Among 12 crystals of space group P-31c, a crystal with a lattice parameter a of 5.47 Å, within 0.03 Å, is sought. Calculations with PBE+U in VASP are carried out for one candidate after another. The mean atomic mass of each candidate is already known and is listed below.

| candidate | mean atomic mass (u) |
|---|---|
| BaLiNiF6 | 35.2 |
| FeAgPtF6 | 52.5 |
| TmCrTeO6 | 49.4 |
| LiCrCdF6 | 31.7 |
| MgVAg5O6 | 54.7 |
| LiCdFeF6 | 32.1 |
| SrVAgF6 | 40.0 |
| MnAg5BiO6 | 69.2 |
| EuAlCuF6 | 39.6 |
| LiGaNiF6 | 27.7 |
| SrMgCoF6 | 31.6 |
| Li2Cr2Al2O7 | 21.8 |

In the earlier results for crystals of space group P-31c, the lattice parameter a was mostly larger for crystals whose mean atomic mass is higher. This trend guided the order in which candidates were examined.

LiCdFeF6 is calculated first. A lattice parameter a of 5.20 Å is obtained. A crystal with a higher mean atomic mass is required, as the last value is too low. SrVAgF6, whose mean atomic mass is 40.0 u, yields 5.84 Å. A straight line through the last two results puts the target at a mean atomic mass of about 35.4 u. Of the remaining candidates, BaLiNiF6 comes closest (35.2 u), and it gives 5.30 Å. The straight line through the two latest results indicates a mean atomic mass of about 36.7 u. Among those left, EuAlCuF6, at 39.6 u, is nearest. It yields 5.47 Å. EuAlCuF6 meets the target with 5.47 Å, after four runs.